**Search for the biaxial strain in the (0001) plane at which MnS (R-3m) reaches a set strain normal to the plane**

The question is at which biaxial strain in the (0001) plane the strain normal to the plane of MnS (R-3m) reaches -1.37 %, within 0.10 %. I answer it with PBEsol calculations in VASP. My calculations are restricted to the settings -1.6, -0.8, +0.8 and +1.6 %, so I cannot evaluate any value in between.

At +0.8 %, the first calculation yields -0.72 %. So far the value is too high. It is known that a crystal that is stretched in a plane usually gets thinner across it. I therefore choose +1.6 % as the next setting and obtain -1.43 %. This is within the tolerance, so I stop here.